Here there are 15 crystals that contain niobium, and the goal is the one whose mean nearest-neighbour distance comes to 2.55 Å, within 0.01 Å. Each candidate is calculated separately with r2SCAN+D3(BJ), using VASP 6.6.1.

Here is the mean atomic mass for each candidate, known before we start:

| candidate | mean atomic mass (u) |
|---|---|
| TaNb3S8 (R3m) | 59.68 |
| NbW3Te6Se2 (Pm) | 130.66 |
| NbMoTe2Se2 (P3m1) | 100.33 |
| NbWTe2Se2 (P-6m2) | 114.98 |
| ScNbTe2Se2 (P-6m2) | 91.83 |
| NbTe2 (C2/m) | 116.04 |
| NbTeS (P2/m) | 84.19 |
| NbMoS4 (P-3m1) | 52.85 |
| Nb2TeSe2S (P3m1) | 83.90 |
| NbBr4 (C2/m) | 82.50 |
| NbSn3Se3S5 (P3m1) | 70.52 |
| NbW3SeS7 (Cm) | 78.98 |
| NbWTe2S2 (Cm) | 99.34 |
| NbF5 (I4/m) | 31.32 |
| NbSnS4 (P-6m2) | 56.64 |

We lean on earlier results for crystals that contain niobium here, which show that those with a higher mean atomic mass mostly also have a larger mean nearest-neighbour distance. The first calculation is for Nb2TeSe2S, and the result is 2.59 Å. The result is too high, so a crystal with a lower mean atomic mass comes next: NbW3SeS7, with a mean atomic mass of 78.98 u. It gives 2.42 Å. We're below the target, so we pick NbBr4, whose mean atomic mass of 82.50 u is higher. That gives 2.53 Å. We were aiming for 2.55 Å, and combining everything computed so far with the rule we searched by, the wanted crystal should have a mean atomic mass between 82.50 u and 83.90 u. The trouble is that no untried candidate lies in that range. Across three runs, the closest value was 2.53 Å, for NbBr4.